The question is at which pressure the lattice parameter a of PbSe (rock salt) reaches 6.04 Å, within 0.01 Å. It is answered by calculations with r2SCAN in VASP. At settings other than 0, 2, 4 and 6 GPa, no runs could be done.

The first run, at 0 GPa, gives 6.18 Å. The current result is too high, and pressure usually shortens the lattice parameters. This fixes the side on which the next setting is chosen. At 2 GPa the calculation gives 6.11 Å. A linear estimate from the last two results places the target near 4.0 GPa. The run is made at 4 GPa, the closest available setting, and yields 6.04 Å. Since this value satisfies the tolerance, the search terminates after three runs.